**The bulk modulus of crystals of two elements and the search for a target value**

The question was which of 12 crystals of two elements would reach a bulk modulus of 252.04 GPa, to within 9.00 GPa. To answer it, the bulk modulus was calculated for one candidate after another with r2SCAN, using the unnamed plane-wave code.

The following table gives the mean nearest-neighbour distance of the candidates, which had been calculated earlier.

```json
[
  {"candidate": "IrRu", "structure": "P4/mmm", "mean nearest-neighbour distance (Å)": 2.69},
  {"candidate": "Ge3N4", "structure": "P6_3/m", "mean nearest-neighbour distance (Å)": 1.83},
  {"candidate": "TaNb2", "structure": "I4/mmm", "mean nearest-neighbour distance (Å)": 2.85},
  {"candidate": "YGa3", "structure": "Cu3Au type", "mean nearest-neighbour distance (Å)": 3.00},
  {"candidate": "OsS2", "structure": "Pa-3", "mean nearest-neighbour distance (Å)": 2.28},
  {"candidate": "Ba3O", "structure": "P6_3/mcm", "mean nearest-neighbour distance (Å)": 2.75},
  {"candidate": "Rh3Mo", "structure": "Cu3Au type", "mean nearest-neighbour distance (Å)": 2.71},
  {"candidate": "PtSe", "structure": "P4_2/mmc", "mean nearest-neighbour distance (Å)": 2.44},
  {"candidate": "Au4W", "structure": "I4/m", "mean nearest-neighbour distance (Å)": 2.83},
  {"candidate": "TiN", "structure": "rock salt", "mean nearest-neighbour distance (Å)": 2.12},
  {"candidate": "MoP2", "structure": "C2/m", "mean nearest-neighbour distance (Å)": 2.39},
  {"candidate": "PtTe2", "structure": "Pa-3", "mean nearest-neighbour distance (Å)": 2.74}
]
```

Among crystals of two elements, a larger mean nearest-neighbour distance had mostly come with a lower bulk modulus in earlier results, so this trend was followed when picking candidates.

The first calculation was for YGa3, and the result was 73.41 GPa. Because the result was too low, the search turned to a smaller mean nearest-neighbour distance. OsS2, with a mean nearest-neighbour distance of 2.28 Å, gave 209.66 GPa. A linear estimate from the last two results placed the target at a mean nearest-neighbour distance of about 2.06 Å. The nearest candidate left was TiN (2.12 Å), which gave 297.04 GPa. The search was stopped because no untried candidate had a mean nearest-neighbour distance between 2.12 Å and 2.28 Å, which was the range where the results and the search rule placed the wanted crystal. The nearest value found was 209.66 GPa, for OsS2.